MnFeNiPt (P4mm): maximum atomic spin moment as a function of biaxial strain in the (100) plane

Which biaxial strain in the (100) plane gives MnFeNiPt (P4mm) a maximum atomic spin moment of 2.894 μB? The tolerance is 0.010 μB. Runs with LDA in VASP settle this. Each run must use one of the settings -1.5, 0, +1.5 and +3 %.

The search starts at 0 %. The value there is 2.812 μB. The target is higher. With one run only, the way to go is unclear. The next run is at −1.5 %. It gives 2.728 μB. By a linear estimate, the target lies near +1.5 %. The next run uses +1.5 %, which is nearest. It gives 2.895 μB. The target is met at +1.5 %. The value there is 2.895 μB. The search used three runs.